Using vdW-DF-cx in SIESTA 5.4.2, the volume per atom is calculated for one candidate after another, in order to find which of 11 crystals that contain zinc reaches 24.700 Å³ within 0.600 Å³.

The candidates are listed below together with their known mean atomic mass.

```
candidate           mean atomic mass (u)
Li2ZnO2 (P2_1/c)                   22.25
TiZnCu2Se4 (I-42m)                 69.53
ZnCdSe2 (P3m1)                     83.93
Zn5Cd2O7 (R3m)                     47.41
Zn2NCl (P3m1)                      45.05
Zn4TeSe3 (P-43m)                   78.25
ZnSnN2 (P-6m2)                     53.03
Mg2Zn3Te4Se (R3m)                  83.41
MgZnSe2 (R-3m)                     61.91
ZnAl2S4 (spinel)                   35.37
HfZn4Si2GeN8 (P1)                  42.55
```

Among crystals that contain zinc, a higher mean atomic mass has in earlier results mostly gone with a larger volume per atom, and the search is guided accordingly.

The search begins with Mg2Zn3Te4Se. Its volume per atom is calculated to be 29.067 Å³. To lower the result, the search moves to a lower mean atomic mass: MgZnSe2, with 61.91 u, gives 20.043 Å³. A straight line through the last two results puts the target at a mean atomic mass of about 73.01 u. Of the crystals left, TiZnCu2Se4 comes nearest, with 69.53 u. It gives 22.373 Å³. The last two results suggest, by a linear estimate, a mean atomic mass of about 77.14 u. Zn4TeSe3 is closest among those left, at 78.25 u. It yields 24.779 Å³. The result matches the target of 24.700 Å³ within the tolerance, so this crystal is the one looked for, found after four runs.